Memo: thickness of a film with (001) faces needed to reach a target density of states near the Fermi level for ZrVP (Pnma)

The task is to locate the thickness of a film with (001) faces at which ZrVP (Pnma) reaches a density of states near the Fermi level of 0.754 states/eV per atom, with a tolerance of 0.020 states/eV per atom. Calculations were done with LDA in SIESTA. Relaxation of the crystal structures had been carried out with PBEsol beforehand. Runs are available only at 3.9, 7.8, 11.7 and 15.6 Å.

The first run, at 3.9 Å, gives 1.071 states/eV per atom.

The first run used the setting at one end of the range, and its value came out too high. Only settings on one side remain, so 7.8 Å is next. It gives 0.838 states/eV per atom.

The last step went the right way but not far enough, so 15.6 Å, further on, is next. It gives 0.671 states/eV per atom.

The runs at 7.8 Å and 15.6 Å fall on either side of the target. At 11.7 Å, in between, the value is 0.746 states/eV per atom.

That is within tolerance of the target, so the search stops here.